The question addressed here is at which pressure the lattice parameter a of GaCo (CsCl type) reaches 2.797 Å, within 0.004 Å, and calculations with GPAW at the WC level are used to answer it. Because runs can be performed only at 0, 5, 10, 15 and 20 GPa, the discussion that follows is confined to these settings.

At 0 GPa, the initial calculation yields 2.858 Å. The result so far was too high, and since pressure usually shortens the lattice parameters, the next run used 10 GPa, which gave 2.816 Å. A straight line through the last two runs reaches the target at about 14.5 GPa, and the nearest available setting, 15 GPa, gives 2.798 Å. As this result falls within the tolerance around the target of 2.797 Å, the search stopped at this point.